Goal: find the pressure that brings the shortest interatomic distance of LaRu2 (cubic Laves) to 2.679 Å within 0.001 Å, using PBEsol calculations in the unnamed plane-wave code. For this check, calculations are possible at 0, 0.3, 1.5, 3 and 5 GPa only, and I cannot add intermediate settings.

My first setting was 0 GPa, which gives 2.687 Å.

Status: the value is too high. From physics, pressure usually brings the atoms closer together. I therefore ran 1.5 GPa next, which returned 2.679 Å.

That is within tolerance, so I stopped there.